The lattice parameter c of Cs2SnPbBr3Cl3 (Pm) is to be brought to 7.969 Å, with a tolerance of 0.040 Å, by varying the pressure. All values are obtained from PBE calculations in ABINIT 10.8.3. The settings at which a calculation may be performed are restricted to 0, 1.5, 3 and 4.5 GPa.

At 3 GPa, the calculation yields 7.602 Å. It is known that pressure usually shortens the lattice parameters. With the current value too low, the setting is therefore moved to 0 GPa, and 7.992 Å is obtained. The target of 7.969 Å is thus met within the tolerance, and the search is complete after two runs. Interpolation between the calculated points places exactly 7.969 Å at roughly 0.18 GPa.